Here the task is to find which strain along [110] under uniaxial stress gives Ba2ZrO4 (I4/mmm) a density of 5.945 g/cm³, within 0.008 g/cm³, and rigid-ion Morse calculations in LAMMPS do the work. What we have to work with is a fixed set of settings, namely -3, -1.5, 0, +1.5 and +3 %.

First we try 0 %. That gives 5.985 g/cm³.

The value so far is too high, and since stretching a crystal usually lowers its density, the next setting to try is +3 %, which gives 5.904 g/cm³.

Drawing a straight line through the last two points puts the target near +1.5 %, so we go to +1.5 %, the closest available setting, and get 5.945 g/cm³.

That is within the tolerance of the target, so the search stops here.